At what pressure does the mean nearest-neighbour distance of GeSb2Te4 (I-4m2) reach 2.9782 Å, within 0.0020 Å? Calculations with PET-OMat-S in UPET 0.3.1 answer this. Each run must use one of the listed settings. These are 0, 0.5, 1, 1.5 and 2 GPa.

First try: 1.5 GPa. This gives 2.9892 Å.
Our value is too high. Because pressure usually brings the atoms closer together, the search moves toward 2 GPa. That run gives 2.9771 Å.
Close enough. The target of 2.9782 Å is reached, and the search ends after two runs.